**Finding the biaxial strain in the (001) plane that gives PbTiO3 (P4mm) a chosen density**

At which biaxial strain in the (001) plane does the density of PbTiO3 (P4mm) reach 8.38 g/cm³, within 0.01 g/cm³? Calculations with LDA in SIESTA 5.4.2 answer the question. Calculations are available only at 0, +0.8, +1.6 and +2.4 %.

The first run, at 0 %, gives 8.41 g/cm³.

So far the value is too high. It is known that stretching a crystal usually lowers its density, and this points to +1.6 % as the next setting. The calculation there gives 8.32 g/cm³.

Drawing a straight line through the last two results puts the target near +0.53 %. The run is made at +0.8 %, the nearest available setting, and gives 8.38 g/cm³.

The target is reached within the tolerance, and the search finishes here.